Using SIESTA with WC, several runs were made to find the share of Al replaced by In at which AlP (zinc blende) has a Debye temperature of 439.65 K, allowing a difference of 10.00 K. Calculations can only be carried out at the following settings: 0, 25, 50, 75 and 100 %.

The first run, at 100 %, gives 292.69 K. Since the first result was too low and it came from the setting at the very end of the range, the search had to move in the only direction left. This led to 50 %, which gave 374.31 K.

A straight line through the last two runs reaches the target at about 10 %. The nearest setting available is 0 %, which gives 534.07 K. From the last two runs, a straight line would reach the target near 30 %. Since the nearest available setting is 25 %, the next run uses it and gives 437.55 K. This is within the tolerance of the target, so the search ends here.